# Looking for the biaxial strain in the (100) plane that gives Hf2GeO6 (C2) the wanted band gap

We want the band gap of Hf2GeO6 (C2) at 4.22 eV, within 0.01 eV, and need the biaxial strain in the (100) plane that gets us there. Method: PBE, program: GPAW. The available settings are limited to 0, +1.2, +2.4 and +3.6 %, and the answer must be sought among these.

At 0 % the first run comes out at 4.36 eV. Since the first run already used an extreme setting and its value was too high, the search can only move one way. +2.4 % is next and gives 4.29 eV.

The last step went the right way but not far enough, so we went on to +3.6 %. It gives 4.21 eV. This falls within the tolerance of the target, and the search ends after three runs. Between the runs, interpolation gives about +3.45 % for exactly 4.22 eV.